Candidates from crystals of space group C2 with a required Debye temperature

We look for a crystal among 17 crystals of space group C2 whose Debye temperature is 468 K, to within 30 K. Each candidate is calculated in turn with PET-MAD-S 1.6+D3(BJ), using UPET. Earlier calculations provide the mean nearest-neighbour distance for every candidate, as summarised below.

```
candidate      mean nearest-neighbour distance (Å)
Al2Cu2SeS3                                  2.2776
HfSi2Ge3N8                                  1.7697
AlIn3Sb2P2                                  2.5513
Mg2Cd3HgTe6                                 2.7971
Al4N3F3                                     1.8552
Zn4Ge2SnPbAs8                               2.4597
Y2Sc2GaInN6                                 2.1873
Si3Ge3N8                                    1.7534
AlGa3In2P6                                  2.3847
In2Ag2TeSe3                                 2.6285
ZnCd2Te3                                    2.7089
Ga2Cu2SeS3                                  2.2882
Ga3In2N5                                    1.9857
TaNbP2                                      2.5166
YSc4Al4GaN10                                2.0805
Sc2In2Sb3F3                                 2.4190
Ga3In2As5                                   2.4815
```

Since earlier results for crystals of space group C2 show that a larger mean nearest-neighbour distance mostly goes with a lower Debye temperature, the mean nearest-neighbour distance serves as a guide in this search. A first calculation, for Ga3In2N5, yields 504 K. This is too high, so a crystal with a larger mean nearest-neighbour distance is next: YSc4Al4GaN10, whose mean nearest-neighbour distance is 2.0805 Å. It gives 863 K. The result for YSc4Al4GaN10 moved away from the target, against the rule of thumb. The mean nearest-neighbour distance is evidently not all that counts, and the search continues. Since the value is too high, the next candidate is In2Ag2TeSe3, with a larger mean nearest-neighbour distance of 2.6285 Å. Its result is 152 K. A straight line through the last two results places the target at a mean nearest-neighbour distance of about 2.3849 Å. The closest remaining candidate is AlGa3In2P6 (2.3847 Å), which gives 378 K. Following a straight line through the last two results, the target should lie near a mean nearest-neighbour distance of 2.2876 Å. The closest remaining candidate, Ga2Cu2SeS3 at 2.2882 Å, gives 321 K. For Ga2Cu2SeS3 the value moved the wrong way, which shows that the mean nearest-neighbour distance is not the only factor. The search continues from here. Since the value is too low, the next candidate is Y2Sc2GaInN6, with a smaller mean nearest-neighbour distance of 2.1873 Å. Its result is 451 K. This crystal therefore meets the requirement, which completes the search.